The question for ZrO2 (P4_2/nmc) is at which strain along [110] under uniaxial stress its volume per atom reaches 11.914 Å³, within 0.010 Å³. We answer it with MACE-MPA-0 calculations in MACE. We can run the calculation at 0, +1, +2 and +3 %, but not at settings between these values.

Our first calculation was done at 0 %. It gives 11.762 Å³. Our current value was too low. Physics helps here: stretching a crystal usually gives it more volume. That fixes the side of the next setting, +2 %, and the run there gave 11.909 Å³. The value is within the tolerance, and we stopped the search at this point, after two runs in total.